## Screening crystals that contain iridium by maximum atomic spin moment

Which of 11 crystals that contain iridium has a maximum atomic spin moment of 6.92 μB, within 0.10 μB? We calculate the maximum atomic spin moment for one candidate at a time, with PBE+U in VASP 6.6.1. For each candidate, earlier calculations provide the volume per atom. We list these values below.

| candidate | structure | volume per atom (Å³) |
|---|---|---|
| EuCo4Rh4Ir4 | I4/mmm | 15.3 |
| Fe2NiIrO6 | P-1 | 10.4 |
| EuIr6Ge4 | P-6m2 | 16.3 |
| Ca3CoIrO6 | C2/c | 12.4 |
| La2MnIrO6 | P2_1/c | 13.2 |
| Eu2Zn10Ir3 | P4/mbm | 17.9 |
| GdIr3B4 | P6_3/m | 11.6 |
| GdPt3IrAs6 | C2/c | 19.8 |
| Ba2FeIrO6 | P-3m1 | 13.8 |
| CaMn3Ir4O12 | Im-3 | 11.2 |
| Eu2Pd3IrSi4 | C222 | 18.2 |

Earlier results for crystals that contain iridium show that those with a larger volume per atom mostly have a larger maximum atomic spin moment. We use this to guide the choice. Candidate one is Eu2Zn10Ir3. The calculation gives 6.71 μB. The value falls short. We choose Eu2Pd3IrSi4, whose volume per atom of 18.2 Å³ is larger. The calculation yields 6.68 μB. Against expectation, Eu2Pd3IrSi4 takes us further from the target. Other factors besides the volume per atom matter. We keep searching. We need a higher value, so we move to a larger volume per atom. GdPt3IrAs6 has 19.8 Å³ and gives 6.89 μB. This crystal meets the target. No further calculation is needed.